I looked for a crystal with a maximum zone-centre phonon frequency without LO shift of 272 cm⁻¹, within 30 cm⁻¹, among 14 crystals that contain germanium, working through them one at a time with PET-MAD-S 1.6 in UPET.

The mean atomic mass was known beforehand for all candidates, and I have listed it in the table below.

```
candidate	structure	mean atomic mass (u)
Cd2Ge2AsP3	C2	67.24
SiGe	zinc blende	50.36
CsGeIBr2	Amm2	98.45
Si3GeSnC3	Pm	38.95
Si4GeC5	I-4	24.50
VAlGe2	R3m	55.80
Si5Ge4PbC2	Pm	55.18
YGe2Pb2	P-3m1	129.71
Si7Ge	Cm	33.65
Ge3TeS2	P-3m1	68.27
GeBi2Te2Se2	I-4m2	129.10
Si3Ge4Pb	P3m1	72.75
GeSnTeSe	P4/mmm	99.48
WMoSi2Ge2	P4mm	80.20
```

For crystals that contain germanium, earlier results show the mean atomic mass and maximum zone-centre phonon frequency without LO shift mostly move in opposite directions: where the mean atomic mass is higher, the maximum zone-centre phonon frequency without LO shift is mostly lower. That guided the choice. To begin with I took Si3Ge4Pb, which gave 464 cm⁻¹. Being too high, the result pointed to a crystal with a higher mean atomic mass. That was GeSnTeSe, at 99.48 u, with a result of 106 cm⁻¹. From a straight line through the last two results I estimated a mean atomic mass of about 87.09 u, and WMoSi2Ge2, at 80.20 u, was the closest one still untried. Its result was 376 cm⁻¹. The last two results, joined by a straight line, point to a mean atomic mass of about 87.63 u. Among the remaining crystals CsGeIBr2 is closest, with 98.45 u, and it gave 176 cm⁻¹. The short answer is that we did not find it. Everything we have computed points to a mean atomic mass between 80.20 u and 98.45 u, and the rule guiding the search says the same, yet no remaining candidate sits in that interval. Across all four runs, the result that came closest was that of CsGeIBr2, with 176 cm⁻¹.